**The density of crystals that contain iron: locating a target value**

Calculations with LDA in SIESTA 5.4.2 are used to search 12 crystals that contain iron for one with a density of 10.0 g/cm³, within 0.4 g/cm³. Only one candidate is calculated at a time. The mean atomic mass of each candidate is already known and is listed below.

| candidate | mean atomic mass (u) |
|---|---|
| MnFe (CsCl type) | 55.4 |
| FeNi2Pd (R3m) | 69.9 |
| TaFe3 (Cu3Au type) | 87.1 |
| Ca3FeN3 (P6_3/m) | 31.2 |
| Fe2Ni3Au3 (Pmmm) | 109.8 |
| Ti2Fe (I4/mcm) | 50.5 |
| TiFe2Sn (Heusler) | 69.6 |
| FeSb2 (Pnnm) | 99.8 |
| Li4Fe3NiO8 (R-3m) | 23.9 |
| ZnFeTe2 (R3m) | 94.1 |
| NbFeSn2O6 (P4/mmm) | 48.2 |
| FeNiPt2 (Cmmm) | 126.2 |

Earlier results for crystals that contain iron show that those with a higher mean atomic mass mostly have a higher density. This is used to guide the choice of the next candidate.

1. For MnFe, taken first, the density comes out as 8.9 g/cm³.
2. A value below the target calls for a crystal with a higher mean atomic mass. The choice falls on TiFe2Sn (69.6 u), which yields 8.9 g/cm³.
3. This is too low, so a crystal with a higher mean atomic mass is taken next: TaFe3, whose mean atomic mass is 87.1 u. It gives 12.6 g/cm³.
4. From a linear estimate based on the last two results, the target should be met at a mean atomic mass near 74.8 u. The closest candidate left is FeNi2Pd, with 69.9 u, for which 10.1 g/cm³ is obtained.

This crystal meets the target within the tolerance, and no further candidates are examined after four runs.